Identifying a crystal with the required bulk modulus among crystals of space group P-62m that contain ruthenium

From a set of 10 crystals of space group P-62m that contain ruthenium, a crystal with a bulk modulus of 95.42 GPa is sought, with a tolerance of 5.00 GPa. The bulk modulus is computed for one candidate at a time using PET-OMat-S in UPET.

The formation energy of each candidate is known from earlier calculations and is listed below.

```
candidate    formation energy (eV/atom)
NiRu2                            0.1147
ZrRuC                           -0.3105
NiRuSi                          -0.3574
PdRuSi                          -0.4227
LiRuP                           -0.6198
VRuSi                           -0.4898
RuWSi                           -0.2366
RuMoSi                          -0.3480
Sc3Al3Ga2Ru                     -0.6490
NbRuB                           -0.4997
```

The selection of candidates is guided by earlier results for crystals of space group P-62m that contain ruthenium, in which a higher formation energy mostly goes with a higher bulk modulus.

The first candidate is NiRuSi, whose bulk modulus comes out as 210.37 GPa. The value lies above the target. The search therefore moves to Sc3Al3Ga2Ru, whose formation energy of -0.6490 eV/atom is lower, and obtains 94.85 GPa. This crystal is therefore the one sought, and the search ends after two runs.